Which of these 12 crystals that contain germanium has an elastic constant C12 of 31.6 GPa, within 0.6 GPa? We calculate the elastic constant C12 one candidate at a time with rVV10 in the unnamed plane-wave code.

From previous calculations we know the mean nearest-neighbour distance for every candidate. Here they are:

| candidate | structure | mean nearest-neighbour distance (Å) |
|---|---|---|
| In2GeBi2Te7 | P-3m1 | 3.06 |
| Y2Ge2Te5 | P-3m1 | 3.03 |
| GeSe | R3m | 2.69 |
| GeSb2Te2Se2 | R3m | 2.93 |
| ZnGe2SnO5 | P3m1 | 2.05 |
| GeTe | R3m | 2.87 |
| GeBiSbTe4 | R-3m | 3.07 |
| MgGe2Br6 | P-3m1 | 2.81 |
| Sc2Ge2Se3S2 | P-3m1 | 2.72 |
| Ge2Sb2Te5 | P-3m1 | 3.05 |
| GeS | R3m | 2.57 |
| ScGeSb3S7 | P3m1 | 2.68 |

We lean on earlier results for crystals that contain germanium, in which a larger mean nearest-neighbour distance mostly goes together with a lower elastic constant C12.

Our first calculation, for GeSb2Te2Se2, gives 23.6 GPa. The result is below the target, so the next pick has a smaller mean nearest-neighbour distance. That is GeTe, with 2.87 Å, and it gives 19.4 GPa. For GeTe the result moved away from the target, which shows that the mean nearest-neighbour distance alone does not settle it. The search continues. Since we fell short, the next candidate is Sc2Ge2Se3S2, whose mean nearest-neighbour distance is smaller at 2.72 Å. It comes out at 29.1 GPa. Going by a linear estimate from the last two results, the target lies at a mean nearest-neighbour distance of about 2.68 Å. The best match left is ScGeSb3S7 at 2.68 Å, giving 32.2 GPa. This crystal meets the target of 31.6 GPa, which completes the search.